# A worked search: matching a target maximum zone-centre phonon frequency without LO shift among crystals of space group P-4m2

The task is to pick, from 9 crystals of space group P-4m2, the one whose maximum zone-centre phonon frequency without LO shift is 331.56 cm⁻¹ within 20.00 cm⁻¹. We work through the candidates one by one, using MACE-MPA-0 in MACE 0.3.16. For every candidate, the mean atomic mass is already known. The table lists it.

| candidate | mean atomic mass (u) |
|---|---|
| MoSiC2 | 37.01 |
| Cs2Sn2I3Cl3 | 99.03 |
| Al2SbP | 51.67 |
| Zr2GeSnO8 | 41.81 |
| ZrTa2NbO8 | 56.17 |
| Zr2TiSiO8 | 32.20 |
| TiIr2Mo5 | 114.01 |
| AlBSb2 | 70.33 |
| NbAlO4 | 30.65 |

A useful pattern from earlier results: among crystals of space group P-4m2, a higher mean atomic mass mostly comes with a lower maximum zone-centre phonon frequency without LO shift. We will use this as a guide. We start with NbAlO4. The calculation gives 690.35 cm⁻¹. Too high. The next candidate should have a higher mean atomic mass, so we take AlBSb2, at 70.33 u, and get 407.68 cm⁻¹. To bring the value down toward the target, we try Cs2Sn2I3Cl3, with a higher mean atomic mass of 99.03 u. The result is 196.54 cm⁻¹. The search is now finished, and it has not found the crystal we were after. From the rule behind the search and the values computed so far, the mean atomic mass should fall between 70.33 u and 99.03 u. Checking the remaining candidates shows that none of them is in this range. The nearest result came from AlBSb2, at 407.68 cm⁻¹.